We want a crystal with a minimum direct gap of 2.80 eV, give or take 0.07 eV, from a set of 10 crystals that contain zinc. Each candidate gets its own PBE calculation in SIESTA 5.4.2. Already known for all candidates is the mean atomic mass, listed below.

```
candidate      structure  mean atomic mass (u)
ZnCd4Te3S2           R3m                 96.19
ZnPbTeSe            P3m1                119.79
MgZn2GeO4          P-42m                 36.46
LiZnP       half-Heusler                 34.43
Zn4GaInO7       P6_3/mmc                 42.93
ScZn2Al3O8          R-3m                 27.48
MgZnGeO3            P3m1                 35.05
Mg3Zn5O8            P3m1                 32.99
Mg4Zn3O7             R3m                 28.95
CaZn3O4               Pm                 37.53
```

We can use a trend seen before in crystals that contain zinc: a higher mean atomic mass mostly comes with a smaller minimum direct gap. It points to the next candidate.

We start with Mg3Zn5O8 and get 1.34 eV.

The value falls short, so we pick ScZn2Al3O8, with a lower mean atomic mass of 27.48 u. Its result is 3.53 eV.

That is too high, so next is a crystal with a higher mean atomic mass. This is Mg4Zn3O7, at 28.95 u, and it gives 2.34 eV.

The window for the mean atomic mass is 27.48 u to 28.95 u, based on the results so far and the rule guiding the search. Checked against the untried candidates, it comes up empty. The nearest value we found was 2.34 eV, for Mg4Zn3O7. The search ends without a match.